Which of 11 crystals of two elements has a minimum direct gap of 3.61 eV, within 0.30 eV? We compute the minimum direct gap one candidate at a time with r2SCAN in GPAW. The geometries come from an earlier PBE relaxation.

Known values of the mean atomic mass for the candidates:

```json
[
  {"candidate": "GeSe2", "structure": "I-42d", "mean atomic mass (u)": 76.9},
  {"candidate": "ZnS", "structure": "P6_422", "mean atomic mass (u)": 48.7},
  {"candidate": "SiGe2", "structure": "P3m1", "mean atomic mass (u)": 57.8},
  {"candidate": "RuTe2", "structure": "Pa-3", "mean atomic mass (u)": 118.8},
  {"candidate": "BeO", "structure": "rock salt", "mean atomic mass (u)": 12.5},
  {"candidate": "ZnSe", "structure": "wurtzite", "mean atomic mass (u)": 72.2},
  {"candidate": "AgI", "structure": "zinc blende", "mean atomic mass (u)": 117.4},
  {"candidate": "InS", "structure": "I4/mcm", "mean atomic mass (u)": 73.4},
  {"candidate": "BN", "structure": "wurtzite", "mean atomic mass (u)": 12.4},
  {"candidate": "TiO2", "structure": "Fd-3m", "mean atomic mass (u)": 26.6},
  {"candidate": "Cs2O", "structure": "R-3m", "mean atomic mass (u)": 93.9}
]
```

Earlier results show that, for crystals of two elements, the minimum direct gap is mostly smaller when the mean atomic mass is higher. This guides which candidate comes next.

The first candidate is AgI, with a minimum direct gap of 1.80 eV. Too low. Next is Cs2O, with the lower mean atomic mass of 93.9 u, giving 1.26 eV. With Cs2O, the value went the wrong way, which shows that the mean atomic mass is not the only factor. We go on. Since the value is too low, we pick ZnSe with its lower mean atomic mass (72.2 u) and obtain 1.76 eV. Below the target, hence ZnS next, whose mean atomic mass of 48.7 u is lower. Result: 2.14 eV. Since the value is too low, we pick TiO2 with its lower mean atomic mass (26.6 u) and obtain 3.72 eV. That matches 3.61 eV within tolerance, and this crystal is the one looked for, found after five runs.